At which biaxial strain in the (100) plane does AlCu2Ag2 (Immm) have a density of 7.98 g/cm³? A deviation of up to 0.02 g/cm³ is accepted. The search uses EAM calculations run in LAMMPS 22 Jul 2025. Calculations can be performed at -2.4, -1.2, 0, +1.2 and +2.4 % and at no other setting.

Run 1: +2.4 %. Result: 7.87 g/cm³.

Status: the value is too low. Known relation: stretching a crystal usually lowers its density. Next setting: +1.2 %. Result: 7.98 g/cm³.

At +1.2 % the value is 7.98 g/cm³. This is close enough to 7.98 g/cm³. In total, two runs were made.